One candidate at a time, PBE+D3 calculations in GPAW give the density of 12 crystals that contain aluminium, until one reaches 1.30 g/cm³ within 0.07 g/cm³.

The table below gives the known mean atomic mass for every candidate.

| candidate | structure | mean atomic mass (u) |
|---|---|---|
| SrAl3Ga | Cmme | 47.7 |
| NaAlH4 | I4_1/a | 9.0 |
| Al2GaAs3 | Imm2 | 58.1 |
| Al2InSb3 | P3m1 | 89.0 |
| Al4SbAs2P | Pm | 51.3 |
| Al2AsP | P3m1 | 40.0 |
| Al2SbP | P-4m2 | 51.7 |
| AlGaInP3 | P3m1 | 50.7 |
| Al3InAs4 | P-43m | 61.9 |
| AlGa2In2P5 | Cm | 55.1 |
| AlAs | wurtzite | 51.0 |
| InAlN2 | P3m1 | 42.5 |

Earlier results for crystals that contain aluminium show that those with a higher mean atomic mass mostly have a higher density. The search uses this to choose the next candidate. The first run, for Al3InAs4, yields a density of 4.22 g/cm³. Too high. The next candidate, Al2AsP, has a lower mean atomic mass of 40.0 u and gives 3.04 g/cm³. Since the value is above the target, a crystal with a lower mean atomic mass is chosen next. This is NaAlH4, at 9.0 u, and it gives 1.34 g/cm³. The value meets the target 1.30 g/cm³ within the tolerance, so this crystal is the result of the search.